This section looks for a crystal among 9 crystals that contain copper whose density is 6.83 g/cm³, within 0.30 g/cm³. Candidates are calculated one after another with PBEsol in CP2K.

The mean atomic mass is already known for every candidate and is listed below.

```
candidate	mean atomic mass (u)
ScInCu2O4 (P-31m)	43.86
CuPt3 (Cu3Au type)	162.20
CuPd3 (I4/mmm)	95.70
ScGaCu2O4 (P-3m1)	38.22
Cu3N (P6_322)	51.16
NiCu3Pt2 (Cm)	106.58
NiCu (R-3m)	61.12
In3Cu (P6_3/mmc)	102.00
NaZnCuTe2 (P-4m2)	81.42
```

Guided by earlier results for crystals that contain copper, the search assumes that a higher mean atomic mass mostly means a higher density. The first candidate is NiCu3Pt2, and its density comes out as 14.03 g/cm³. The result exceeds the target. Moving to a lower mean atomic mass, the next candidate is ScInCu2O4 (43.86 u), which gives 5.46 g/cm³. A linear estimate from the last two results gives a mean atomic mass of about 53.89 u. With 51.16 u, Cu3N is the closest of the remaining crystals, and it yields 7.83 g/cm³. Outcome of the search: no match. From the guiding rule and the results so far, the mean atomic mass sought is between 43.86 u and 51.16 u. Among the candidates that remain untried, none has a value in this range. Of all the computed crystals, Cu3N came closest, at 7.83 g/cm³.